At which pressure does the volume per atom of AlRu (CsCl type) reach 13.29 Å³, within 0.04 Å³? This is determined by calculations with PBE in SIESTA. Calculations can be carried out at 0, 3, 6 and 12 GPa and at no other settings.

The search begins at 0 GPa, which gives 13.66 Å³. Because pressure lowers the volume per atom, and the value obtained so far is too high, the search was moved to 6 GPa. This run gave 13.28 Å³. The value is within the tolerance, and the search was stopped here, after two runs. For exactly 13.29 Å³, interpolation between runs gives about 5.84 GPa.